### Searching crystals of space group R3m that contain phosphorus for a target volume per atom

Among 12 crystals of space group R3m that contain phosphorus, we look for one with a volume per atom of 22.7 Å³, to within 0.4 Å³. Candidates are calculated one after another with MACE-MPA-0 in MACE. The following table gives the known mean atomic mass for every candidate.

```
candidate   mean atomic mass (u)
AlTlP2                      73.3
Al3GaAsP3                   39.8
Ga3PO7                      32.0
GaInAsP                     72.6
Ga2In2AsP3                  67.1
In4SbAsP2                   89.7
Ga3In2P5                    59.4
BaZrPI                      96.6
Al3In2P5                    46.5
In7Sb3P4                    92.4
Al5P4N                      27.3
TlAuP2                     115.8
```

For crystals of space group R3m that contain phosphorus, earlier results link mean atomic mass and volume per atom: where the mean atomic mass is higher, the volume per atom is mostly larger. This trend guides the choice.

First comes In4SbAsP2, whose volume per atom is 29.6 Å³. The result is too high. With a lower mean atomic mass of 59.4 u, Ga3In2P5 is next and gives 23.2 Å³. This is too high, so the next candidate has a lower mean atomic mass: Al3In2P5, at 46.5 u. It gives 22.9 Å³. That meets the tolerance. The search ends here after three runs.